**Crystals that contain tellurium: looking for a suitable density**

I looked for one of 11 crystals that contain tellurium with a density of 7.5 g/cm³ within 0.1 g/cm³, calculating the candidates one by one with r2SCAN+rVV10 in VASP. The mean atomic mass of each candidate, which was already available, is shown in the table that follows.

| candidate | structure | mean atomic mass (u) |
|---|---|---|
| Ti4Te7Se | P3m1 | 96.97 |
| ZrReTe2S2 | P-6m2 | 99.46 |
| MgTe | R-3m | 75.95 |
| MoTeSe | P6_3mc | 100.84 |
| Mo4TeSe3S4 | Pm | 73.05 |
| HfTe2 | CdI2 type | 144.56 |
| MgBe3Te4 | P-43m | 70.22 |
| Mo4Te7Se | Cm | 113.00 |
| ZrMoTeSe3 | P3m1 | 91.95 |
| ScBiTeSe2 | R3m | 107.90 |
| ZrGeTe4 | Cmc2_1 | 112.38 |

For crystals that contain tellurium, previous results suggest that where the mean atomic mass is higher, the density is mostly higher too. I let that guide the search.

For ZrMoTeSe3, the first candidate, the density came out as 6.3 g/cm³.

With the result too low, I turned to Mo4Te7Se, which has a higher mean atomic mass (113.00 u), and obtained 7.5 g/cm³.

So this is the crystal in question, and the search ended after two runs.